Matching a target Debye temperature within crystals of space group P-6m2

Target: a Debye temperature of 1116 K, within 20 K, among 11 crystals of space group P-6m2. Candidates are computed in turn with r2SCAN in VASP 6.6.1. Below, the mean atomic mass of each candidate, known in advance.

\begin{tabular}{lr}
\hline
candidate & mean atomic mass (u) \\
\hline
Os7Re & 189.73 \\
Sn2SbBr & 109.77 \\
BaAlSi & 64.13 \\
Sc7Ti & 45.32 \\
Sn2SbI & 121.52 \\
SiC & 20.05 \\
TaMoN2 & 76.23 \\
KSn2AsBr2 & 85.21 \\
NbMoN2 & 54.22 \\
KSnPBr2 & 69.72 \\
Sn2SbCl & 98.66 \\
\hline
\end{tabular}

Among crystals of space group P-6m2, those whose mean atomic mass is higher have mostly shown a lower Debye temperature in earlier results. The search uses this as a guide.

Sn2SbBr comes first. Its Debye temperature is 168 K. To go up, the next choice is SiC, whose mean atomic mass of 20.05 u is lower. It gives 1113 K. This crystal fits the target, so the search stops here.